Which biaxial strain in the (0001) plane gives KInS2 (R-3m) a mean nearest-neighbour distance of 2.830 Å, within 0.001 Å? Runs with MACE-MPA-0 in MACE 0.3.16 are used to find it. Runs are available only at -0.75, 0, +0.75 and +1.5 %.

The first run, at 0 %, gives 2.812 Å. So far the result is too low. Because stretching a crystal usually moves its atoms apart, the search moved to +0.75 %. That run gave 2.821 Å. From a straight line through the last two runs, the target lies at about +1.50 %. At +1.5 %, the nearest setting, the result is 2.830 Å. The search finished after three runs. The last result is within the tolerance.